Finding the biaxial strain in the (001) plane that gives NiW (P4/mmm) a chosen volume per atom

Using PBEsol in GPAW, we search for the biaxial strain in the (001) plane at which the volume per atom of NiW (P4/mmm) comes to 12.793 Å³, allowing a deviation of 0.020 Å³. The setting must come from the list -3.6, -2.4, -1.2 and 0 %, as these are the only values at which a run is possible.

A first calculation at 0 % returns 12.967 Å³. So far the value is too high. Given that stretching a crystal usually gives it more volume, the search turns to −2.4 %, where the calculation yields 12.754 Å³. The runs at −2.4 % and 0 % lie on either side of the target, so −1.2 %, between them, comes next. It returns 12.858 Å³. Both −2.4 % and −1.2 %, two adjacent settings, miss the tolerance, although their results enclose the target 12.793 Å³. The best available choice is −2.4 %, with 12.754 Å³. Linear interpolation between the two results gives about −2.0 % as the point where the target lies.